Selecting among crystals that contain lanthanum by effective hole mass

The candidates are 11 crystals that contain lanthanum, and the target is an effective hole mass of 2.3 mₑ, within 0.1 mₑ. Calculations with mBJ in VASP treat them one at a time. Structural relaxation preceded these calculations and used r2SCAN. The following table collects the band gap of each candidate from earlier calculations.

```
candidate              band gap (eV)
LaScCdO4 (I4mm)                1.827
La2ScAlO6 (P-6m2)              4.445
LaScAl2O6 (P4/mmm)             2.692
LaAuO2 (P6_3/mmc)              3.556
LaTiNO2 (Pmma)                 1.552
La2Si2O7 (C2/m)                4.930
Na2La2Si3O10 (I4/mmm)          3.921
LaHfNO2 (Pmma)                 1.765
LaYTaNbO8 (P2)                 4.255
LaSc3O6 (Imm2)                 4.252
La2YAlO6 (C2/m)                4.135
```

Within crystals that contain lanthanum, those with a larger band gap have mostly shown a larger effective hole mass in earlier results, and the selection follows this rule.

The search opens with LaYTaNbO8, at 2.6 mₑ.

With the result above the target, the search moves to a smaller band gap and takes Na2La2Si3O10 (3.921 eV), which gives 1.2 mₑ.

Joining the last two points by a straight line gives about 4.183 eV as the band gap for the target. Among those left, La2YAlO6 at 4.135 eV is nearest, with a result of 1.4 mₑ.

The value is too low, which points to a larger band gap. The next candidate, LaSc3O6 at 4.252 eV, gives 1.4 mₑ.

The results so far, read with the rule that directed the search, narrow the band gap of the wanted crystal to the range from 4.252 eV to 4.255 eV. No candidate not yet computed falls within it, so the search ends here after four runs. The best approach to the target of 2.3 mₑ was 2.6 mₑ, obtained for LaYTaNbO8.